The task is to find a crystal with a maximum atomic spin moment of 2.836 μB, within 0.090 μB, among 12 films that contain nickel. Calculations run one by one with vdW-DF-cx in SIESTA 5.4.2. Structures come from an earlier relaxation with PBEsol. Known densities of states near the Fermi level from earlier calculations, listed by candidate:

| candidate | crystal structure | film | DOS within 0.2 eV of the Fermi level (states/eV per atom) |
|---|---|---|---|
| NiPt(11-20) | WC type | 6.7 Å | 1.700 |
| Ni5Pd(001) | P2/m | 18.3 Å | 1.722 |
| FeNiB(010) | Ima2 | 5.0 Å | 0.879 |
| NiPd3(001) | C2/c | 8.8 Å | 1.716 |
| CoNiRu(010) | Pmm2 | 12.5 Å | 1.436 |
| Fe3Ni5Cu2(110) | – | 9 Å, Cu at the surface | 0.758 |
| Fe3Co2Ni5(110) | – | 9 Å, Co at the surface | 1.028 |
| Fe3Ni5Ru2(110) | – | 9 Å, Ru at the surface | 1.486 |
| FeNi(100) | P4/nmm | 4.9 Å | 1.373 |
| Fe5CoNi2(010) | Cmm2 | 5.8 Å | 1.014 |
| NiCu(001) | C2/m | 4.2 Å | 1.336 |
| Ni2Pt(001) | P2/m | 12.5 Å | 1.678 |

Known trend for films that contain nickel: as density of states near the Fermi level rises, maximum atomic spin moment mostly falls. The choice of candidates follows this.

The first candidate is Fe3Co2Ni5(110). Its maximum atomic spin moment comes out as 2.580 μB. The result is below the target. FeNiB(010) has a lower density of states near the Fermi level (0.879 states/eV per atom) and is tried next. It gives 2.787 μB. This is the crystal the search was for. The search ends.